Aim: find which of 10 films that contain nitrogen reaches an ionisation energy of 3.121 eV, give or take 0.100 eV. Method PBE, program VASP 6.6.1, one crystal at a time. Before these calculations I had relaxed all crystal structures with LDA. For each candidate the band gap is already known from earlier calculations, as follows.

| candidate | crystal structure | film | band gap (eV) |
|---|---|---|---|
| InN(10-10) | wurtzite | 6.1 Å | 0.58 |
| YScAlN3(11-20) | P3m1 | 9.5 Å | 0.94 |
| Y2Ga5In3N10(11-20) | – | 8 Å, Y at the surface | 1.26 |
| NaCNO(11-20) | R3m | 6.9 Å | 4.61 |
| Ge2SiN4(010) | P2_1/m | 7.5 Å | 1.02 |
| Sc2AlN3(001) | Cmcm | 8.7 Å | 0.64 |
| AlN(110) | zinc blende | 18.5 Å | 2.87 |
| ScInN2(010) | Pmmn | 9.0 Å | 1.52 |
| TaNO(001) | P2_1/c | 7.6 Å | 1.87 |
| YSc2AlN4(11-20) | R3m | 7.9 Å | 0.63 |

Among films that contain nitrogen, a larger band gap has mostly gone with a higher ionisation energy in earlier results, so I let the band gap guide my choice.

I begin with AlN(110) and get 5.592 eV. The result is too high. Next is YSc2AlN4(11-20), with a band gap of 0.63 eV, which is smaller. It gives 3.151 eV. It matches 3.121 eV within the tolerance, so this is the crystal I wanted.